Search over share of Pt replaced by Ag for a chosen lattice parameter c of PtSi (Pnma)

This search sought the share of Pt replaced by Ag giving PtSi (Pnma) a lattice parameter c of 6.0564 Å, within 0.0050 Å. All runs used rev-vdW-DF2 with CP2K. Runs were possible only at 0, 6.25, 12.5 and 25 %.

Run 1 was made at 6.25 % and gave 5.9768 Å. Since the result was too low and the direction was not yet known, a run at 25 % was added. It returned 6.0573 Å.

This was within the tolerance, and the search for 6.0564 Å ended after two runs. Interpolating between runs, exactly 6.0564 Å would have been reached at about 24.79 %.